# Finding a crystal with a given effective electron mass among crystals that contain silicon

In this example we search among 15 crystals that contain silicon. The goal is an effective electron mass of 0.63 mₑ, within 0.02 mₑ. We run LDA calculations in GPAW 26.7.0, one candidate after another. All structures had been relaxed in advance. That relaxation used PBEsol, a different method. Before we start, let us look at what is known. Earlier calculations provide the band gap of each candidate. The table lists them.

| candidate | structure | band gap (eV) |
|---|---|---|
| Si4SnC5 | P3m1 | 0.81 |
| HfSiGe2O8 | Immm | 2.25 |
| Si2GeN4 | Cc | 3.43 |
| SiGeSn2Se4S4 | C2 | 1.46 |
| ZnSiN2 | P3m1 | 0.85 |
| SiGePb2O8 | P3 | 1.27 |
| SiGeSn2O8 | Pm | 1.45 |
| SiGeSn2O8 | Pmmm | 1.00 |
| SiO2 | R32 | 5.49 |
| Si2GeSnO8 | C2 | 3.28 |
| MgAg2SiTe4 | I-4 | 0.72 |
| ZrSi5C6 | P3m1 | 0.88 |
| HfSiO4 | P2 | 4.56 |
| ZrSi2GeO8 | I-4m2 | 1.26 |
| SnSiO4 | C222_1 | 2.89 |

Earlier results for crystals that contain silicon show a trend. Those with a larger band gap mostly have a larger effective electron mass. We use this to guide our choice.

1. Let us begin with Si4SnC5. Its effective electron mass is 0.33 mₑ.
2. The value lies below the target. The next candidate should have a larger band gap. SnSiO4 has 2.89 eV, and it gives 0.53 mₑ.
3. By a straight line through the last two points, the target lies near 3.93 eV in band gap. Si2GeN4 (3.43 eV) is nearest and gives 0.63 mₑ.

This crystal is the one we wanted. The search ends after three runs.